## Which of the crystals of space group Cmc2_1 has the wanted density

We look for a crystal with a density of 4.47 g/cm³ within 0.10 g/cm³ among 15 crystals of space group Cmc2_1. Each candidate gets its own PBEsol calculation in the unnamed plane-wave code. We start from the known mean atomic mass of all candidates:

| candidate | mean atomic mass (u) |
|---|---|
| Mg2SbN3 | 35.4 |
| Si3SnC2 | 37.8 |
| MgCd2Se3 | 81.0 |
| Ga3PN2 | 44.7 |
| Ga3Sb2As | 87.9 |
| Li2PNO2 | 15.1 |
| MgCd2Te3 | 105.3 |
| Ba2SnAs2 | 108.6 |
| Ba2MgAs2 | 89.8 |
| ZnPbF4 | 58.1 |
| TaZn2N3 | 59.0 |
| Sr2ZnAsP | 69.3 |
| MgCd2S3 | 57.6 |
| NbAlO4 | 30.6 |
| Ga2BP3 | 40.5 |

Earlier results on crystals of space group Cmc2_1 guide the search. In that group, crystals whose mean atomic mass is higher mostly have a higher density.

First we compute Ba2MgAs2 and find a density of 4.72 g/cm³.

Since the value is too high, we choose MgCd2Se3, with a lower mean atomic mass of 81.0 u, and obtain 4.90 g/cm³.

With MgCd2Se3, the value moves the wrong way, which shows that the mean atomic mass is not the only factor. We keep searching. We need a lower mean atomic mass and take Sr2ZnAsP, with 69.3 u. It returns 4.54 g/cm³.

This meets the target 4.47 g/cm³, so this crystal is the one we look for. The search ends after three runs.